Adjusting biaxial strain in the (010) plane to reach a chosen in-plane stress in Ni3IrSi4 (Pm)

The question addressed is which biaxial strain in the (010) plane gives Ni3IrSi4 (Pm) an in-plane stress of 1.632 GPa to within 0.200 GPa. The answer comes from a series of r2SCAN calculations in VASP. Runs are possible only at the following settings: -1.5, -0.75, +0.75 and +1.5 %.

The first run, at -1.5 %, gives -3.333 GPa. It is known that more stretching needs more tensile stress. With the value so far too low, the workflow continues on the side this indicates and calculates -0.75 %, which yields -1.508 GPa.

Drawing a straight line through the two most recent results puts the target near +0.54 %, so the next run uses the closest available setting, +0.75 %, and obtains 1.091 GPa. Since the last change helped but fell short, the setting is pushed further to +1.5 %. The result there is 2.143 GPa. Between +0.75 % and +1.5 %, two neighbouring settings, the result crosses the target of 1.632 GPa, although neither run lands within the tolerance. The workflow reports +1.5 % as the closest, with 2.143 GPa, and notes that interpolating linearly between the two results gives about +1.14 %.